# Crystals that contain antimony with a prescribed mean nearest-neighbour distance

Among 11 crystals that contain antimony, the one sought has a mean nearest-neighbour distance of 2.7826 Å, allowing 0.0400 Å. Its mean nearest-neighbour distance is obtained candidate by candidate with PBE+D3(BJ) in VASP.

For every candidate the mean atomic mass is already available:

\begin{tabular}{lr}
\hline
candidate & mean atomic mass (u) \\
\hline
Sb3AsTe3Se3 (R3m) & 106 \\
GaSb2AsP2 (Cm) & 75 \\
Sb4S4I3Br (Pm) & 90 \\
InBSbN (Cm) & 65 \\
Ga4Sb3P (P-43m) & 84 \\
Bi2Sb2Se3S3 (R3m) & 99 \\
SbOF (Pnma) & 52 \\
InSb3Te2Se4 (R3m) & 105 \\
GaAgSb2Se5 (P3m1) & 91 \\
In2SbI (P6\_3mc) & 120 \\
AgBiSbI (R3m) & 141 \\
\hline
\end{tabular}

For crystals that contain antimony, earlier results show that the mean nearest-neighbour distance is mostly larger where the mean atomic mass is higher. This rule guides which candidate comes next. A first calculation, for InSb3Te2Se4, yields 2.8790 Å. With the result too high, Bi2Sb2Se3S3 is chosen for its lower mean atomic mass of 99 u. It returns 2.7838 Å. The search ends here, since this crystal meets the target of 2.7826 Å.